Among 11 crystals that contain chlorine, we look for one with an effective electron mass of 0.87 mₑ within 0.02 mₑ. GFN1-xTB calculations in tblite handle one candidate after the other.

The following table lists the band gap for each candidate, taken from earlier calculations.

```
candidate           band gap (eV)
CuAgCl2 (P3m1)                1.7
NaAg3Cl4 (P-43m)              3.2
Ag5AuCl6 (R3)                 2.1
Cu6Br5Cl (P31m)               2.1
Ag3AuCl4 (P-43m)              1.9
Cu3BrCl2 (Immm)               1.2
LiAg3Br2Cl2 (P4mm)            1.5
Cu5AuCl6 (R3)                 1.0
Cu3AgCl4 (P-43m)              1.7
Ag3BrCl2 (Immm)               1.7
Ag4BrCl3 (P-43m)              2.6
```

This trend holds for crystals that contain chlorine in earlier results: as the band gap gets larger, the effective electron mass mostly gets larger. It guides which candidate comes next.

First, we calculate LiAg3Br2Cl2 and obtain 0.66 mₑ. Too low, so we choose Ag5AuCl6, whose band gap is larger at 2.1 eV. Its result is 0.83 mₑ. Since the value is too low, we move to a larger band gap and calculate Ag4BrCl3 (2.6 eV), which yields 0.86 mₑ. This crystal meets the target, and the search ends.